Which of the crystals of space group I-4 reaches the wanted minimum direct gap

Among 10 crystals of space group I-4, one with a minimum direct gap of 2.60 eV (tolerance 0.10 eV) is wanted. Candidates are calculated singly with PBEsol in SIESTA. Structures come from an earlier relaxation with PBE. The candidates and their known mean atomic masses are listed here.

| candidate | mean atomic mass (u) |
|---|---|
| TiSi5N8 | 21 |
| GeSn5N8 | 56 |
| AlGa4P5 | 46 |
| ZrSi5N8 | 25 |
| GaPO4 | 27 |
| HfSnTe4 | 135 |
| Hf5GeN8 | 77 |
| AlGa4As5 | 68 |
| Si5GeN8 | 23 |
| HfSi5N8 | 31 |

For crystals of space group I-4, earlier results link a higher mean atomic mass to a smaller minimum direct gap in most cases. This trend guides which candidate is tried next.

First, GeSn5N8 is calculated, giving a minimum direct gap of 0.30 eV.

Too low. The next candidate, TiSi5N8, has a lower mean atomic mass of 21 u and gives 2.63 eV.

With this result, the sought crystal is found and the search is complete.